## Reaching a target minimum direct gap in GaSe (P6_3/mmc) by adjusting the biaxial strain in the (0001) plane

This section asks what biaxial strain in the (0001) plane brings the minimum direct gap of GaSe (P6_3/mmc) to 1.03 eV. A tolerance of 0.03 eV applies, and the calculations use PBE+D3(BJ) in VASP. Runs can be carried out at -2.25, -1.5, -0.75 and 0 %, and at no other setting.

Starting at 0 %, the calculation returns 0.84 eV.

The first run used an extreme setting, and its value was too low. Only settings on one side therefore remain. The next run uses −0.75 %. It gives 1.02 eV.

This result is within the tolerance. No further run is needed.